# Candidates for a target electron affinity among sheets that contain sulfur

Sought: a crystal, out of 9 sheets that contain sulfur, whose electron affinity is within 0.08 eV of 5.94 eV. Method: PBE+D3. Program: CP2K 2026.2. One candidate per run. Lattice parameters and atomic positions come from an earlier relaxation with PBE+D3(BJ). The band gap of each candidate, known from earlier calculations, is listed below.

```
candidate,form,band gap (eV)
Ga2SeS,single layer,2.189
GaInS2,2 layers,1.524
SnSeS,3 layers,0.798
SiS2,2 layers,3.179
GaS,"turned 180°, S over a hollow",2.048
In2S3,2 layers,0.812
CaBiS2F,single layer,0.722
SnS2,single layer,1.554
As2S3,single layer,2.051
```

The selection uses a trend seen in earlier results for sheets that contain sulfur: a larger band gap mostly comes with a smaller electron affinity.

The first candidate is SnS2. Its electron affinity comes out as 5.38 eV.

The result is too low. In2S3, with a smaller band gap of 0.812 eV, follows and gives 5.97 eV.

This crystal satisfies the tolerance for the target value 5.94 eV, which ends the search after two runs.